## Finding a crystal with the wanted band gap among crystals that contain silicon

The target was a band gap of 0.7 eV, within 0.1 eV, and the candidates were 8 crystals that contain silicon. I calculated them one at a time with HSE06 in PySCF 2.15.1. Before these runs, the structures had already been relaxed with r2SCAN.

Here is the mean atomic mass for each candidate, which was known beforehand.

| candidate | mean atomic mass (u) |
|---|---|
| Si3Ge (P-4m2) | 39.2 |
| ZrSiO4 (Cmmm) | 30.6 |
| SiGe5 (P3m1) | 65.2 |
| SiSn (P-6m2) | 73.4 |
| Si3Sn (P-4m2) | 50.7 |
| SnSiO4 (Cmmm) | 35.1 |
| SiSnPb2As4 (I-4) | 107.6 |
| TaSi2B (P3m1) | 62.0 |

In earlier results for crystals that contain silicon, the band gap was mostly smaller when the mean atomic mass was higher, which I used to pick the next candidate.

1. The first candidate was SiGe5, and its band gap came out as 0.9 eV.
2. Since the value was too high, I went for SiSn, with a higher mean atomic mass of 73.4 u. It came out at 0.7 eV.

The result was within the tolerance, so the search among the crystals ended here after two runs.